**Which thickness of a film with (11-20) faces gives ZnSiN2 (P3m1) the wanted surface energy?**

For ZnSiN2 (P3m1), the task is to find the thickness of a film with (11-20) faces at which the surface energy comes to 1.42 J/m², give or take 0.02 J/m². The runs were done with PET-MAD-S 1.6+D3(BJ) in UPET 0.3.1. Keep in mind that we can only run the calculations at 4.6, 6.1, 7.6 and 9.1 Å, so the answer has to be one of those settings.

Starting at 7.6 Å, the value is 1.49 J/m². The value is too high, but a single run cannot show which way the setting should change. A second run at 4.6 Å gives 1.75 J/m². Moving this way made things worse. Going back to the other side, at 9.1 Å, gives 1.43 J/m². Since this is within the tolerance, the search is finished, with three runs in total.